Goal: find the biaxial strain in the (001) plane at which Cd4Te2SeS (Pm) has a strain normal to the plane of -1.306 % (±0.200 %). All runs used Stillinger-Weber in LAMMPS. Runs are only available at -2.4, -1.2, +1.2 and +2.4 %.

At +2.4 % the result is -1.807 %.

Since a crystal that is stretched in a plane usually gets thinner across it and the value so far is too low, +1.2 % is the next setting to try. It gives -0.907 %. No setting reaches -1.306 % within the tolerance. +1.2 % and +2.4 % are neighbours and bracket it, but both miss. The closest is +1.2 % with -0.907 %, and a straight line between the two results crosses -1.306 % at about +1.7 %.